For Cs3LuBr6 (Fm-3m), what pressure gives a volume per atom of 40.00 Å³ within 0.20 Å³? Calculations with PET-OMAD-S, done in UPET, will tell us. Runs were not possible at arbitrary settings. We could use 0, 0.5, 1 and 1.5 GPa and no others.

The first run, at 1 GPa, gives 41.07 Å³. The result so far is too high. Since pressure lowers the volume per atom, the next setting should lie on the side that corrects this, so we ran 1.5 GPa, which gave 39.91 Å³. That is close enough to the target of 40.00 Å³, and no further runs were needed. In total the search took two runs. Interpolated between the runs we have, a value of exactly 40.00 Å³ lies at about 1.461 GPa.